The volume per atom of AlGa6N7 (C2/m) is calculated at several values of biaxial strain in the (100) plane with PBE in the unnamed code, until it reaches 9.60 Å³ to within 0.01 Å³. Calculations are available only at -0.5, 0, +0.5 and +1 %.

A first run at 0 % yields 9.54 Å³.

At this stage the result is too low. It is known that stretching a crystal usually gives it more volume, so the search moved to +1 %, which gave 9.65 Å³.

The last two runs, joined by a straight line, reach the target at approximately +0.55 %. The next run is therefore at +0.5 %, which gives 9.60 Å³.

As this is within the tolerance around the target, the search ends.

Each calculation mentioned above appears in the following table, ordered as it was run.

```
strain (%)	volume per atom (Å³)
0	9.54
1	9.65
0.5	9.60
```